Using PBE in GPAW, we determine the share of Ga replaced by Sn at which AlGa (R-3m) attains a lattice parameter a of 2.9104 Å, to within 0.0050 Å. We compute this quantity only at 0, 6.25, 12.5 and 25 %.

The first run, at 25 %, gives 3.0144 Å. The search starts at one end of the range, where the value turns out too high. The remaining settings all lie on one side, and the run with 12.5 % returns 2.9646 Å.

Moving further, to 6.25 %, gives 2.9338 Å, as the previous step went the right way but stopped short of the target. Drawing a straight line through the two latest results places the target at about 1.5 %. At the nearest setting, 0 %, we find 2.9137 Å. This run satisfies the tolerance and completes the search.